**Search among crystals that contain silicon for a set density of states near the Fermi level**

The task is to find a density of states near the Fermi level of 0.232 states/eV per atom, within 0.010 states/eV per atom, among 9 crystals that contain silicon. Candidates are calculated one at a time using vdW-DF-cx in VASP. The crystal structures had been relaxed with PBE before these calculations.

The mean atomic masses of the candidates, known in advance, are:

\begin{tabular}{lrr}
\hline
candidate & structure & mean atomic mass (u) \\
\hline
Zr2TiTaSi4 & Pmm2 & 65 \\
Si3Ge2SnC2 & Pm & 47 \\
VGaSiC & P3m1 & 40 \\
W2MoSiC2 & Amm2 & 86 \\
Zr3HfSi2Ge2 & Pm & 82 \\
Ni2SiGe & Pmn2\_1 & 55 \\
Pd2Ir2Si3Ge & Pm & 94 \\
Si3Ge2PbC2 & Pm & 58 \\
Zr2TiVSi4 & Pmm2 & 49 \\
\hline
\end{tabular}

Among crystals that contain silicon, a higher mean atomic mass has mostly gone with a lower density of states near the Fermi level in earlier results, and the search uses this as a guide.

The first result, for Zr2TiVSi4, is 0.569 states/eV per atom. To bring the value down, the next candidate has a higher mean atomic mass. This is W2MoSiC2 at 86 u, giving 0.428 states/eV per atom. This is too high, so the next candidate has a higher mean atomic mass: Pd2Ir2Si3Ge, with 94 u. It gives 0.240 states/eV per atom. With this, the crystal that was looked for is found.